## Selecting from films with (11-20) faces by electron affinity

The aim is to find, among 9 films with (11-20) faces, one with an electron affinity of 3.08 eV, within 0.08 eV. Candidates are calculated one after another with r2SCAN+rVV10 in VASP 6.6.1. Relaxation of the structures was done earlier, using r2SCAN. Earlier calculations give the band gap for each candidate, as listed below.

```
candidate       crystal structure                    film  band gap (eV)
PdTeSe(11-20)                P3m1                   3.9 Å            0.7
MgSe(11-20)                     –  8 Å, Se at the surface            3.5
GaAlAs2(11-20)                R3m                   4.0 Å            2.1
MgZnO2(11-20)                P3m1                   4.9 Å            2.7
Na2PdC2(11-20)              P-3m1                   8.9 Å            0.8
AlBSbN(11-20)                P3m1                   3.4 Å            2.0
CsClO3(11-20)                 R3m                   6.3 Å            6.0
CsLuS2(11-20)                R-3m                   7.9 Å            2.8
MgTe(11-20)              wurtzite                  13.7 Å            3.2
```

In films with (11-20) faces, as earlier results show, the electron affinity mostly falls as the band gap rises: a larger band gap goes with a smaller electron affinity. This guides the search.

The first calculation, for MgTe(11-20), gives 2.94 eV. Too low. The search moves to a smaller band gap and takes CsLuS2(11-20) (2.8 eV). Its result is 1.59 eV. This is against the rule of thumb: CsLuS2(11-20) lies further from the target. Other factors besides the band gap matter. The search continues. Since the value is too low, PdTeSe(11-20) is chosen next for its smaller band gap, 0.7 eV. It gives 4.12 eV. A straight line through the last two results reaches the target at a band gap near 1.6 eV. Next is AlBSbN(11-20), closest at 2.0 eV, which gives 3.05 eV. That settles it: this is the crystal that was looked for.